**Tuning the volume per atom of BaO (rock salt) by share of O replaced by S**

The question considered here is the share of O replaced by S at which BaO (rock salt) attains a volume per atom of 22.70 Å³, with a tolerance of 0.70 Å³. Calculations with PBEsol, carried out in VASP, are used to answer it. Calculations are available only at 0, 25, 50, 75 and 100 %.

The first run, at 100 %, gives 31.72 Å³.

A value that is too high at the very edge of the range leaves only one direction open. Accordingly, 50 % is tried next, with a result of 26.95 Å³.

A straight line through the two most recent results suggests the target near 5 %. The closest available setting is at 0 %, and there the value is 20.67 Å³.

A straight line through the last two runs reaches the target at about 16 %. The nearest available setting lies at 25 %, where the result is 24.01 Å³.

The results for 0 % and 25 %, two neighbouring settings, enclose the target of 22.70 Å³, and no setting between them is available. Neither result is within the tolerance. The closer one is 25 %, with 24.01 Å³, and a straight-line estimate reaches the target at about 15 %.